Among 11 crystals that contain tellurium, we look for one with a Fermi velocity of 6.09 ×10⁵ m/s, within 0.30 ×10⁵ m/s. The Fermi velocity is calculated for one candidate at a time with PBEsol in VASP.

The mean atomic mass needs no new calculation, since it is known for every candidate. Here it is.

```
candidate	structure	mean atomic mass (u)
MnTe	wurtzite	91
HgPbTeSe	P4/mmm	154
PtTe2	CdI2 type	150
CdFeTeSe	R3m	94
Co2TeO	P3m1	65
Pt2TeSe	P4/mmm	149
CuAsTe2	P-4m2	98
AlCuTe2	R-3m	86
MgNiTe2	P-4m2	85
SnTe2	CdI2 type	125
NiSnTe2	R-3m	108
```

Among crystals that contain tellurium, a higher mean atomic mass has mostly gone together with a higher Fermi velocity in earlier results, and the search makes use of this.

First in line is CdFeTeSe, with a result of 1.37 ×10⁵ m/s. This is too low, so the next candidate should have a higher mean atomic mass: PtTe2, with 150 u. It gives 5.82 ×10⁵ m/s. That result lies within the tolerance, which makes this crystal the one being sought. The search ends after two runs.